Our question concerns Sr3SbAs (Pm-3m): what pressure brings its minimum direct gap to 0.26 eV, give or take 0.01 eV? To find out, we run PBEsol calculations in FLEUR. The set of possible settings is fixed: runs can be made at 0, 0.5, 1, 1.5 and 2 GPa, but not at any other value.

At 1 GPa, where we start, the calculation gives 0.21 eV. The value lies below the target. Since one run does not show the direction, we try 0.5 GPa next, which gives 0.18 eV.

A straight line through the last two runs reaches the target at about 1.83 GPa. The nearest available setting is 2 GPa, and it gives 0.26 eV. That is close enough to the target of 0.26 eV, and the search stops after three runs.